So for Ag6AuPd (P4/mmm), we're looking for the biaxial strain in the (001) plane where the mean nearest-neighbour distance comes out at 2.7863 Å, within 0.0020 Å. The runs are PBEsol, done in GPAW. We can't pick any setting we like. We can run at -2.4, -1.6, -0.8 and 0 %, and only there.

At 0 %, the result is 2.8347 Å. That's our starting point. Our value is too high. Because stretching a crystal usually moves its atoms apart, the next step is -0.8 %. It gives 2.8307 Å. Still short of the target. We go further, to -2.4 %. There it's 2.7851 Å. Close enough to 2.7863 Å. We can stop. For exactly 2.7863 Å, interpolation between the runs gives about -2.358 %.